For Fe3CoNi7Pd (Pmm2), the biaxial strain in the (001) plane is sought at which its density comes to 9.10 g/cm³, within 0.01 g/cm³, by means of PET-OMat-S calculations performed with UPET 0.3.1. Calculations are available only at -0.75, 0, +0.75 and +1.5 %, so the answer can be given only in terms of these settings.

The first setting tried is 0 %, which gives 9.02 g/cm³. The value obtained so far is too low, and since stretching a crystal usually lowers its density, the next run was placed at −0.75 %, which gave 9.10 g/cm³. Since this agrees with the target of 9.10 g/cm³ within the tolerance, no further runs are needed.